Which of 10 germanium-doped crystals has a substitution energy of 2.5 eV, within 0.1 eV? The substitution energy is calculated for one candidate at a time with MACE-MPA-0 in MACE. The candidates and their distances to the site's neighbours, as found in earlier calculations, are these:

```
candidate  crystal structure                                                                defect  mean distance to neighbours (Å)
Cu4SbAs                 P4mm  Ge-doped, +2.25% biaxial strain in the (001) plane, cell of 24 atoms                           2.6962
Al6SbAs5                P3m1                                            Ge-doped, cell of 48 atoms                           2.4818
GaN              zinc blende                                            Ge-doped, cell of 32 atoms                           1.9012
LiGa2Pd              Heusler                                            Ge-doped, cell of 32 atoms                           2.6923
Al5InN6                 P3m1                                            Ge-doped, cell of 48 atoms                           1.8949
CaZn2P2                P-3m1                                            Ge-doped, cell of 30 atoms                           2.5198
AlBN2                   P3m1                                            Ge-doped, cell of 36 atoms                           1.8377
AlInAs2                P-4m2     Ge-doped, +3% biaxial strain in the (001) plane, cell of 32 atoms                           2.5811
Al6SbAs4P                 Cm                                            Ge-doped, cell of 24 atoms                           2.5452
ZnTe                wurtzite                                            Ge-doped, cell of 36 atoms                           2.8666
```

Previous work on germanium-doped crystals shows that their distances to the site's neighbours and substitution energies mostly move in opposite directions, which guides the selection.

For Ge-doped GaN, calculated first, the result is 1.0 eV. Since the value falls short of the target, Ge-doped AlBN2 follows, with a smaller distance to the site's neighbours of 1.8377 Å. It yields 3.4 eV. Based on a straight line through the last two values, the target lies at a distance to the site's neighbours of approximately 1.8615 Å. The closest candidate not yet calculated is Ge-doped Al5InN6, at 1.8949 Å, and its result is 2.5 eV. This crystal is therefore the one sought, and the search ends after three runs.